**Searching crystals that contain tungsten for a target formation energy**

We search 9 crystals that contain tungsten for a formation energy of 0.54 eV/atom, within 0.04 eV/atom, calculating one candidate at a time with PET-OMAD-S in UPET. For each candidate, the mean nearest-neighbour distance is already known from previous calculations:

| candidate | structure | mean nearest-neighbour distance (Å) |
|---|---|---|
| MgZnW2N4 | Imm2 | 2.12 |
| ZrWSi2 | Pmmm | 2.62 |
| AgW3 | Cu3Au type | 2.81 |
| Al5W | R-3c | 2.70 |
| Ta5WN6 | Pmm2 | 2.20 |
| Ta5WN6 | Cm | 2.07 |
| TaNbW2Si8 | Cmmm | 2.64 |
| TaNb2W3C5 | Cm | 2.16 |
| MgZn3W4N8 | C2/m | 2.13 |

For crystals that contain tungsten, previous calculations show a trend: the mean nearest-neighbour distance and the formation energy mostly rise together. A larger mean nearest-neighbour distance therefore suggests a higher formation energy.

Starting with TaNb2W3C5, we obtain a formation energy of -0.31 eV/atom. To raise the result, we choose ZrWSi2, whose mean nearest-neighbour distance of 2.62 Å is larger. The calculation gives -0.22 eV/atom. This is too low, so a crystal with a larger mean nearest-neighbour distance is next: AgW3, with 2.81 Å. It gives 0.56 eV/atom. This result lies within the tolerance, which identifies the crystal being searched for.